Using PBEsol in VASP 6.6.1, I searched for the biaxial strain in the (0001) plane at which the volume per atom of In3Ag6Au5 (P3m1) equals 17.87 Å³, within a tolerance of 0.02 Å³. Runs are possible only at the following settings: -2.25, -1.5, -0.75 and 0 %.

I began at 0 %, which gave 17.99 Å³. It is known that stretching a crystal usually gives it more volume. As the value was too high, the next run used −0.75 %, and the result was 17.88 Å³. With this result the target is met within the tolerance, after two runs.